BN (wurtzite): finding the shear strain between [1-100] and [0001] that gives a chosen minimum direct gap

The question here is at which shear strain between [1-100] and [0001] the minimum direct gap of BN (wurtzite) reaches 9.683 eV, within 0.006 eV. We answer it with HSE03 calculations in VASP 6.6.1. These calculations start from structures that had previously been relaxed with PBEsol. The available settings for this search are 0, +1.5, +3 and +4.5 %, so the answer has to be taken from these alone.

At +4.5 %, the starting point, the result is 9.572 eV. With the first run at the extreme setting and its value too low, there is no room to move outward. The search proceeds with +1.5 % and obtains 9.668 eV. The last step went the right way but not far enough, so the next run is at 0 %, further on. It gives 9.684 eV. This is within the tolerance of the target, so the search ends here.